The density of FeNi6Pt (Pmm2) as a function of the biaxial strain in the (001) plane

Using VASP 6.6.1 with PBE, we search for the biaxial strain in the (001) plane at which the density of FeNi6Pt (Pmm2) equals 10.881 g/cm³ to within 0.008 g/cm³. We are restricted here to a fixed set of settings, namely -1.5, -1, -0.5 and 0 %.

A first run at 0 % gives a value of 10.716 g/cm³. We know that stretching a crystal usually lowers its density. With the current value too low, this points to −1 % as the next setting, and the run there gives 10.829 g/cm³.

Fitting a straight line to the last two points, we expect the target at roughly −1.46 %. The closest available choice, −1.5 %, yields 10.885 g/cm³. That lies close enough to the target of 10.881 g/cm³, and the search is complete after three runs.